This section searches 11 crystals of space group I-4 for a minimum direct gap of 1.103 eV within 0.080 eV, calculating one candidate at a time with PBEsol in the unnamed plane-wave code. From earlier calculations, the formation energy of the candidates is as follows.

| candidate | formation energy (eV/atom) |
|---|---|
| Al4GaP5 | -0.5434 |
| AlGaCu2S4 | -0.7328 |
| Al4GaN5 | -1.2770 |
| Zn2GaPN4 | -0.5404 |
| Zn4BeSe5 | -0.6901 |
| TiZnCuAgS4 | -0.7220 |
| La2NbVO8 | -3.1234 |
| BeCdSi2As4 | -0.1165 |
| Al4GaAs5 | -0.4120 |
| CuAg2PS4 | -0.2406 |
| Sc2TaVO8 | -3.0654 |

Among crystals of space group I-4, a higher formation energy has mostly gone with a smaller minimum direct gap in earlier results, and the choice is made accordingly. The first calculation, for Zn4BeSe5, yields a minimum direct gap of 1.724 eV. This is too high, so a crystal with a higher formation energy is taken next: BeCdSi2As4, with a formation energy of -0.1165 eV/atom. It gives 1.157 eV. The crystal thus meets the target of 1.103 eV, and no further candidate is examined.